Selection from crystals of space group R-3c by formation energy

One candidate at a time, the formation energy of 10 crystals of space group R-3c is calculated with PW91 in SIESTA 5.4.2 until one comes to -3.62 eV/atom, within 0.10 eV/atom.

Earlier calculations give the volume per atom of each candidate:

```
candidate  volume per atom (Å³)
LaYO3                     15.73
LiNbO3                    10.94
LaScO3                    13.53
Sr3LiNbO6                 14.35
Sr3LiTaO6                 14.39
TaCuO3                    11.28
YAlO3                     10.41
Ni3C                       9.89
Ni3B                      10.11
AlBiO3                    11.15
```

Earlier results for crystals of space group R-3c show that those with a larger volume per atom mostly have a lower formation energy. This guides the choice.

First calculated: Ni3C, at 0.03 eV/atom.

This is too high, so the next candidate has a larger volume per atom: LaYO3, with 15.73 Å³. It gives -3.53 eV/atom.

This crystal meets the criterion, so no further candidates are checked.